We calculate the minimum direct gap of 10 crystals that contain hydrogen with WC in ABINIT, one candidate at a time, until one comes within 0.100 eV of 3.385 eV. Before these calculations, the crystal structures had been relaxed with PBEsol. For every candidate the mean atomic mass is known in advance, as shown here.

```
candidate        mean atomic mass (u)
Mg3SbH3 (Pm-3m)                  28.2
LiAgB2H8 (P3m1)                  12.0
K2MgH4 (I4/mmm)                  15.2
InHO2 (Pmn2_1)                   37.0
GaHO2 (Pmn2_1)                   25.7
Mg3H3N (Pm-3m)                   12.8
Mg3AsH3 (Pm-3m)                  21.6
CuAgB2H8 (P3m1)                  16.8
ScHO2 (Pmn2_1)                   19.5
AlHO2 (Pmn2_1)                   15.0
```

In earlier results for crystals that contain hydrogen, the minimum direct gap was mostly smaller where the mean atomic mass was higher. We use that to pick the next candidate. We start with ScHO2, which gives 4.507 eV. Too high, so we pick a candidate with a higher mean atomic mass. GaHO2 has 25.7 u and gives 3.428 eV. That matches 3.385 eV within the tolerance, so this crystal is the one, found after two runs.